Worked example: the biaxial strain in the (001) plane at which EuTe (rock salt) reaches a given mean nearest-neighbour distance

At what biaxial strain in the (001) plane does the mean nearest-neighbour distance of EuTe (rock salt) reach 3.194 Å, to within 0.005 Å? We answer this with calculations using PBE in VASP 6.6.1. Only the settings -3, -2, -1 and 0 % can be computed. Intermediate values are not available.

Starting at -1 %, the result is 3.226 Å.

Our value is too high at this stage. Since stretching a crystal usually moves its atoms apart, the next setting to try is -2 %, and it gives 3.194 Å.

The value is now close enough to 3.194 Å, and no further runs are needed.